## Locating the biaxial strain in the (0001) plane at which AlGaO3 (R3c) attains a given strain normal to the plane

A series of PET-OMat-S+D3(BJ) calculations in UPET was undertaken to establish the biaxial strain in the (0001) plane at which the strain normal to the plane of AlGaO3 (R3c) lies within 0.090 % of -0.860 %. It should be noted that results can be obtained only at -1.5, -0.75, +0.75 and +1.5 %.

The initial run was made at -0.75 % and produced 0.517 %. The value obtained so far is too high. Since a crystal that is stretched in a plane usually gets thinner across it, the next run was made at +1.5 %, which gives -0.915 %. This value agrees with the target of -0.860 % within the tolerance, and the search ends here.